The question here is at which biaxial strain in the (001) plane the volume per atom of ZrHfO4 (Pc) reaches 11.14 Å³, within 0.02 Å³, and we answer it with r2SCAN calculations in VASP. Runs are only possible at the following settings: -1.5, -1, -0.5 and 0 %.

The search begins at 0 %, where the value is 11.19 Å³. Our current value is too high. Physics points the way here: stretching a crystal usually gives it more volume. Following that, we moved to −0.5 % and obtained 11.11 Å³. Between the neighbouring settings −0.5 % and 0 % the result passes the target of 11.14 Å³, yet neither of them lands within the tolerance. The closest we can get is −0.5 %, which gives 11.11 Å³. A linear estimate between the two places the target at about −0.31 %.